There are 8 crystals that contain copper. We need one with a longitudinal speed of sound of 5.900 km/s within 0.100 km/s. Each candidate is run separately with LDA in VASP.

The candidates and their volume per atom, as found in earlier calculations, are as follows.

```
candidate  structure  volume per atom (Å³)
Al2CoCu       P4/mmm                 11.73
GaInCu2O4       P2/m                 11.91
ScInCu2O4       C2/m                 12.80
AlCuO2      P6_3/mmc                  9.66
CuSbCl4         P2/m                 22.32
CuAgBr2        P-4m2                 23.93
InCuO2      P6_3/mmc                 13.28
Cu2O           Pn-3m                 12.19
```

Earlier results on crystals that contain copper are used here. In that group, the longitudinal speed of sound is mostly lower where the volume per atom is larger.

Run 1 is Cu2O. The longitudinal speed of sound comes out at 4.845 km/s. The result is below target. We move to a smaller volume per atom and pick AlCuO2 (9.66 Å³). Result: 7.713 km/s. A linear estimate puts the target at about 11.26 Å³ in volume per atom. The nearest candidate left is Al2CoCu, with 11.73 Å³. Result: 6.673 km/s. Too high, so we look for a larger volume per atom. GaInCu2O4 has 11.91 Å³. It gives 5.924 km/s. This is the crystal that was looked for. The search ends after four runs.